Which of 12 films that contain oxygen has an electron affinity of 5.2 eV, within 0.2 eV? The electron affinity is calculated with HSE06@PBE in GPAW, one candidate at a time. Structures were not relaxed with the method used here but earlier, with r2SCAN. The table below lists the band gap of every candidate, taken from earlier calculations.

| candidate | crystal structure | film | band gap (eV) |
|---|---|---|---|
| MgO(001) | rock salt | 8.4 Å | 5.2 |
| YClO(100) | P4/nmm | 9.7 Å | 5.7 |
| GaAgO2(11-20) | R-3m | 4.5 Å | 2.1 |
| GeO2(001) | P4_12_12 | 9.0 Å | 4.1 |
| Zn2CdO3(100) | Cmc2_1 | 10.1 Å | 2.4 |
| Al4CO4(010) | Cmc2_1 | 8.6 Å | 2.2 |
| CdGeO3(11-20) | R-3c | 5.3 Å | 2.7 |
| ZrGeO4(010) | Cmmm | 10.0 Å | 2.5 |
| KClO3(11-20) | R3m | 14.3 Å | 6.7 |
| SiO2(010) | Cc | 4.4 Å | 7.4 |
| ZrHfO4(010) | Pmmn | 7.1 Å | 5.5 |
| ZrSiO4(110) | I4_1/amd | 7.0 Å | 6.2 |

In earlier results for films that contain oxygen, crystals with a larger band gap mostly show a smaller electron affinity. That is the rule used here to select candidates.

The first candidate is ZrSiO4(110), with an electron affinity of 2.8 eV. Too low. A smaller band gap is needed, so GeO2(001) (4.1 eV) is next, giving 5.3 eV. Here the search ends, since this is the crystal we wanted.